This search goes through 8 crystals that contain bismuth to find a minimum direct gap of 0.80 eV, within 0.04 eV. One candidate is calculated at a time, using r2SCAN+D3(BJ) in GPAW. Earlier calculations give the formation energy for each candidate, as listed below.

| candidate | formation energy (eV/atom) |
|---|---|
| GeSnBi4Te8 (Cm) | -0.218 |
| Bi2Sb4Te8Se (Cm) | -0.186 |
| BiBr (C2/m) | -0.673 |
| AgBiSCl2 (Cmcm) | -0.809 |
| BiSb3Te6 (Pm) | -0.157 |
| In5BiS9 (Cm) | -0.773 |
| Bi2Te2Se (R3m) | -0.304 |
| BiSb3Te5Se (Cm) | -0.183 |

Previous results for crystals that contain bismuth suggest a link: a higher formation energy mostly comes with a smaller minimum direct gap. The choice of candidates follows this. The first candidate is Bi2Sb4Te8Se. Its minimum direct gap comes out as 0.46 eV. The value lies below the target, so the next candidate needs a lower formation energy. Bi2Te2Se, with -0.304 eV/atom, gives 0.81 eV. That matches the target of 0.80 eV, so this is the crystal sought. The search stops here.